The volume per atom of Ga3As2P (Cm) is to reach 22.159 Å³ within 0.020 Å³. The strain along [001] under uniaxial stress needed is found by calculations with PBE+D3(BJ) in GPAW 26.7.0. The available settings are limited to -2.4, -1.2, 0, +1.2 and +2.4 %.

The first run, at 0 %, gives 22.282 Å³. Current value: too high. Because stretching a crystal usually gives it more volume, the search moves to −2.4 % and obtains 22.057 Å³. A straight line through the last two results points to about −1.3 %. The nearest setting, −1.2 %, gives 22.168 Å³. The search is complete after three runs, as this result lies within tolerance.